# Zn2CdTe2Se (Cm): volume per atom controlled by biaxial strain in the (010) plane

Question: at which biaxial strain in the (010) plane does the volume per atom of Zn2CdTe2Se (Cm) reach 30.0 Å³, within 0.1 Å³? Calculations with PET-OMat-S in UPET 0.3.1 answer it. The accessible settings are limited to -2.4, -1.2, 0, +1.2 and +2.4 %.

The search starts at -2.4 %, which gives 28.7 Å³. The result so far is too low. As stretching a crystal usually gives it more volume, the search moves to 0 %, which yields 29.5 Å³. By a straight line through the last two points, the target lies at about +1.5 %. +1.2 % is nearest and gives 30.0 Å³. The target 30.0 Å³ is met within the tolerance, and the search ends.